At which share of Pb replaced by Hf does the band gap of Si3Pb3N8 (C2) come to 0.377 eV, within 0.100 eV? We answer this with SCAN runs in VASP 6.6.1. The structures come from an earlier relaxation with PBEsol, a different method from the one used here. The only settings we can calculate are 0, 33.3, 66.7 and 100 %.

The run at 66.7 % gives 1.627 eV.
The result lies above the target. To find out which way to go, we run at 33.3 % and get 0.317 eV.
The result falls within the tolerance, and the search ends.
An interpolation between the runs puts an exact 0.377 eV near 34.8 %.